### Share of Mo replaced by Ru as a control of the lattice parameter a in Mo (bcc)

This section locates, by RPBE calculations in GPAW 26.7.0, the share of Mo replaced by Ru for which the lattice parameter a of Mo (bcc) equals 3.0660 Å within 0.0050 Å. Calculations are available only at 0, 25, 50, 75 and 100 %.

A first run at 75 % returns 3.1019 Å.

Since the result exceeds the target and the direction of change is not yet known, a second run follows at 25 %, yielding 3.1456 Å.

The last step moved in the wrong direction, so the next run is at 100 %, on the other side. It gives 3.0661 Å.

The target of 3.0660 Å is thus met within the tolerance, and the search stops here.